## Finding the pressure that gives MnS (CsCl type) a chosen volume per atom

We look for the pressure that brings the volume per atom of MnS (CsCl type) to 12.2 Å³, allowing a tolerance of 0.3 Å³. The calculations use r2SCAN in the unnamed plane-wave code. Since calculations could be done at -2, -1, 0, 1.8, 4.2, 9, 18, 30, 45 and 60 GPa only, the question must be answered among these values.

Starting at 1.8 GPa, we find 16.5 Å³.

45 GPa is the next choice: the value is too high, and pressure lowers the volume per atom. It yields 10.7 Å³.

A linear estimate based on the last two results gives about 33.8 GPa. The closest setting available is 30 GPa, and there the result is 11.4 Å³.

From a straight line through the two latest points, the target should lie at roughly 12.9 GPa. A run at 9 GPa, the nearest setting to this, yields 15.3 Å³.

The target lies between the results at 9 GPa and 30 GPa, so the next run is at 18 GPa, between the two. It gives 12.2 Å³.

Since this is within the tolerance of the target value, the search is complete after five runs.